### Selecting by ionisation energy among sheets that contain sulfur

My question here is which of 8 sheets that contain sulfur reaches an ionisation energy of 6.306 eV, with a tolerance of 0.040 eV. I answered it by calculating candidates one after another with vdW-DF-C09 in SIESTA 5.4.2. The following table summarises the mean nearest-neighbour distance of each candidate, taken from calculations carried out earlier.

| candidate | form | mean nearest-neighbour distance (Å) |
|---|---|---|
| In2SeS | single layer | 2.58 |
| GeS | single layer | 2.42 |
| ZrHf2S6 | 2 layers | 2.54 |
| GaS | 2 layers | 2.36 |
| WSeS | single layer | 2.46 |
| Sn3Se2S4 | 2 layers | 2.63 |
| Al2Ge2S5 | single layer | 2.52 |
| InS | 2 layers | 2.55 |

To choose among the candidates, I rely on a trend seen in earlier results for sheets that contain sulfur: where the mean nearest-neighbour distance is larger, the ionisation energy is mostly higher as well.

For WSeS, the first candidate, I obtain 5.524 eV. The result is below the target. Moving to a larger mean nearest-neighbour distance, I took InS, at 2.55 Å, which gives 6.077 eV. The straight line through the previous two points meets the target at a mean nearest-neighbour distance near 2.59 Å. I chose In2SeS, at 2.58 Å, as the nearest remaining candidate and found 6.307 eV. This is the crystal I was looking for, so the search ends here, after three runs.